The target is a volume per atom of 27.0 Å³ for CsPt2Se3 (R-3m), within 0.1 Å³, and the variable to adjust is the biaxial strain in the (10-10) plane. Each run was a calculation with LDA in VASP. In practice, runs were possible at the following settings and no others: -1, 0, +1 and +2 %.

At -1 %, the first calculation gives 26.6 Å³. It is known that stretching a crystal usually gives it more volume. As the result up to this point was too low, this pointed towards 0 %, which gave 27.0 Å³. This is within the tolerance, so the search ended here.